# Search over the volume per atom for a target pressure of PtAs (zinc blende)

Calculations with PBE in VASP are used to find the volume per atom at which PtAs (zinc blende) has a pressure of −5.9 GPa, to within 0.8 GPa. Calculations are available for 21.034, 22.703, 23.148, 23.816 and 24.484 Å³ only.

At 22.703 Å³, the first run yields −2.1 GPa. The result is too high, and a smaller volume means a higher pressure. The next setting is therefore 23.816 Å³, for which −6.1 GPa is obtained. With this, the tolerance is satisfied. In total, two runs were made. Interpolation between the runs places exactly −5.9 GPa at about 23.760 Å³.